Target: a mean nearest-neighbour distance of 2.1662 Å within 0.0400 Å. Candidates: 11 crystals of three elements. Calculations: PBEsol, VASP, one at a time. The table gives the known mean atomic mass of each candidate.

```
candidate,structure,mean atomic mass (u)
FeSbO3,R3c,45.12
InCuAu,P6_3/mmc,125.11
K4PI,R-3m,52.38
Ta3SbSe10,Pmm2,103.88
Ta3Nb2Si5,Immm,86.91
TaNbN2,Pmma,75.47
NaLaSe2,R-3m,79.96
Lu2C2O7,C2/m,44.18
Fe3CoPt,P4mm,84.31
NaCdO2,P4/mmm,41.85
Pr2CuO4,I4/mmm,58.48
```

Among crystals of three elements, a higher mean atomic mass has mostly gone with a larger mean nearest-neighbour distance in earlier results. The choice of candidate follows this trend.

First candidate: InCuAu, with a mean nearest-neighbour distance of 2.6697 Å. Too high, so a crystal with a lower mean atomic mass is next: Ta3Nb2Si5, with mean atomic mass 86.91 u. It gives 2.5482 Å. Too high. Next candidate, lower in mean atomic mass: Pr2CuO4 (58.48 u), with 2.1578 Å. This crystal is the one sought, and the search ends.